The question here is which pressure gives YCoIr4 (Cmmm) a lattice parameter c of 4.193 Å, within 0.002 Å, and we settled it with PBEsol calculations in VASP. Calculations are available only at 0, 2.5, 5 and 10 GPa, so the answer is limited to these settings.

At 0 GPa, the starting point, the result is 4.209 Å. Given that pressure usually shortens the lattice parameters, a value that is too high points toward 2.5 GPa, and the run there gave 4.201 Å. The last two runs, joined by a straight line, suggest roughly 5.0 GPa, and the nearest setting we could use, 5 GPa, yields 4.193 Å. That is close enough to the target, 4.193 Å, and the search stops here after three runs.

For reference, the runs just described are summarised below in the order in which they were performed.

| pressure (GPa) | c (Å) |
|---|---|
| 0 | 4.209 |
| 2.5 | 4.201 |
| 5 | 4.193 |